**The density of crystals of space group Fm-3m that contain oxygen: locating a crystal with a wanted value**

The task is to find which of 10 crystals of space group Fm-3m that contain oxygen has a density of 6.43 g/cm³, within 0.08 g/cm³. For this, the density of one candidate after another is calculated with PBEsol, using VASP.

Each candidate has a known mean atomic mass, and these values are listed in the following table.

```
candidate  mean atomic mass (u)
Sr2MgWO6                  47.94
SrCa2IrO6                 45.60
NaSr2IO6                  42.11
Sr2VReO6                  50.84
La2TiNiO6                 48.04
Ba2TiSiO6                 44.66
Ca6TiO8                   27.76
LiInW2O6                  58.54
Sr2FeMoO6                 42.30
SrRu2SnO6                 50.45
```

The choice of candidates can be guided by earlier results for crystals of space group Fm-3m that contain oxygen. In those, the density was mostly higher when the mean atomic mass was higher.

1. The search is started with SrCa2IrO6. Its density comes out as 5.18 g/cm³.
2. A higher mean atomic mass should bring the value up, so Sr2VReO6 is chosen, with 50.84 u. Its result is 7.20 g/cm³.
3. By a linear estimate through the last two points, a mean atomic mass of about 48.84 u would be needed. Of the candidates not yet calculated, La2TiNiO6 comes nearest, at 48.04 u, and its result is 6.87 g/cm³.
4. The result lies above the target. For this reason Sr2MgWO6 is taken next, as its mean atomic mass is lower (47.94 u). A value of 6.46 g/cm³ is obtained.

The crystal that was sought has thus been found.